Calculations with r2SCAN in the unnamed code were run for SrCd2AsP (P4mm) to find the share of Cd replaced by Ag giving a lattice parameter a of 4.38 Å, within 0.01 Å. The available settings were 0, 8.33, 12.5 and 25 %, and no runs were made at other values.

At 25 %, the first calculation gave 4.34 Å. The first result, obtained at the end of the available range, was too low. Only one direction was left to search, and 12.5 % was tried next. It gave 4.38 Å. With this result inside the tolerance, the search was complete after two runs.